At what biaxial strain in the (001) plane does the minimum direct gap of PbSe (rock salt) reach 0.731 eV, within 0.008 eV? Calculations with G0W0@PBE in VASP answer this. All calculations start from structures that had been relaxed with PBE. The settings that can be computed are -1.6, -0.8, 0, +0.8 and +1.6 %.

At 0 %, the first result is 0.776 eV. The value lies above the target. A second point is needed. At -0.8 %, the result is 0.730 eV. This is within the tolerance of the target. The search ends. The setting for exactly 0.731 eV is about -0.783 %, by interpolation between runs.